### Search over strain along [1-100] under uniaxial stress for a wanted volume per atom of Si4Ge (R-3m)

At which strain along [1-100] under uniaxial stress would the volume per atom of Si4Ge (R-3m) come to 20.73 Å³, within 0.02 Å³? This was determined by PET-MAD-S 1.6 calculations in UPET 0.3.1. The set of settings at which runs could be made was restricted to -1.5, -0.75, 0, +0.75 and +1.5 %.

A first calculation was made at 0 %. The result was 20.64 Å³. The current value was too low, and stretching a crystal usually gives it more volume. Accordingly, +1.5 % was chosen as the next setting. Its run gave 20.80 Å³. A straight line through the last two runs reached the target at about +0.84 %. The nearest setting available was +0.75 %, which gave 20.72 Å³. With the result within the tolerance around the target of 20.73 Å³, the search was complete after three runs.